The aim is the shear strain between [110] and [001] giving Sc4ZnCdO8 (F-43m) a minimum direct gap of 3.056 eV, within 0.006 eV, found by PBEsol calculations in SIESTA. Values exist only at 0, +1.5, +3 and +4.5 %, with no intermediate settings.

At +3 % the result is 2.987 eV. As the value is too low and the trend unknown, a second run at 0 % yields 3.058 eV. This meets the target within the tolerance and concludes the search. Interpolation between the runs places the exact value of 3.056 eV at about +0.08 %.